Which of 11 crystals that contain arsenic had a density of 5.84 g/cm³, within 0.05 g/cm³? To find out, we calculated the density of one candidate at a time, using GFN1-xTB in tblite 0.8.0.

We already had the mean atomic mass of all candidates, as shown in the table below.

```
candidate	structure	mean atomic mass (u)
AlGa2As3	Cm	65
Al2Ga2As3P	P-4m2	56
AlGa3As2P2	Amm2	56
B5As3N2	Imm2	31
In4SbAsP2	I-42m	90
GaAl3As4	Pmm2	56
AlB4As5	Fmm2	44
Ga2In2BiAs3	P3m1	100
Al6Ga4In2As3P9	P1	49
Ga2InAs3	I-4m2	80
B3AsN2	I-4m2	23
```

Among crystals that contain arsenic, a higher mean atomic mass had mostly gone together with a higher density in earlier results. This pattern helped us decide which candidate to try. Our first calculation was for GaAl3As4, which gave 4.20 g/cm³. The result was below the target. We therefore picked In4SbAsP2, with a higher mean atomic mass of 90 u, and got 5.21 g/cm³. Too low. We moved to a crystal with a higher mean atomic mass and chose Ga2In2BiAs3, at 100 u. Its result was 5.87 g/cm³. This crystal met the target of 5.84 g/cm³ within the tolerance, so we stopped.